Finding the crystal among crystals that contain indium with the wanted mean nearest-neighbour distance

The aim here is to find, among 15 crystals that contain indium, one with a mean nearest-neighbour distance of 2.417 Å to within 0.020 Å. Each candidate gets its own PET-MAD-S 1.6+D3(BJ) calculation in UPET, one after the other.

For guidance we have the mean atomic mass of all candidates, as follows:

| candidate | structure | mean atomic mass (u) |
|---|---|---|
| InBr3 | C2/m | 88.63 |
| GaInAs2 | R3m | 83.60 |
| YInN2 | R-3m | 57.94 |
| AlGaIn2P4 | R3m | 56.28 |
| In4SbAs2P | P3m1 | 95.23 |
| GaIn2AsP2 | Imm2 | 72.71 |
| Al2InP2N | P3m1 | 40.79 |
| In3SbAsP | P3m1 | 95.35 |
| Ga2In2As3P | C2 | 78.10 |
| Cs2InAgBr6 | Fm-3m | 96.79 |
| Al2InN3 | P6_3mc | 35.13 |
| Sc3InN4 | Pmmm | 38.21 |
| ZnAlInS4 | I-4 | 47.92 |
| AlGaIn2Sb4 | Cm | 101.67 |
| GaInP2 | P-4m2 | 61.62 |

Among crystals that contain indium, a higher mean atomic mass has mostly gone with a larger mean nearest-neighbour distance in earlier results, so that is our guide here.

Our first calculation, for Al2InP2N, gives 2.240 Å.

The value is too low, so we went for YInN2, which has a higher mean atomic mass of 57.94 u. It gives 2.366 Å.

Going by a linear estimate from the last two results, the target lies at a mean atomic mass of about 64.88 u. The best match left is GaInP2 at 61.62 u, giving 2.413 Å.

This is the one we were looking for, found after three runs.